At which biaxial strain in the (111) plane does the mean nearest-neighbour distance of NaF (rock salt) come to 2.3552 Å, within 0.0010 Å? We answer this with PET-OMat-S calculations in UPET. Runs are available at -0.75, 0, +0.75 and +1.5 % and at no other setting.

The first run, at 0 %, gives 2.3473 Å. With the value too low, the study turns to the side that the physics favours, because stretching a crystal usually moves its atoms apart. It runs +1.5 % and obtains 2.3624 Å. A straight line through the two latest points meets the target near +0.78 %. At +0.75 %, the closest available setting, we obtain 2.3547 Å. The result lies within the tolerance, which ends the search after three runs.

The table below lists every run described above, in the order we carry them out.

```
strain (%)  mean nearest-neighbour distance (Å)
0                                        2.3473
1.5                                      2.3624
0.75                                     2.3547
```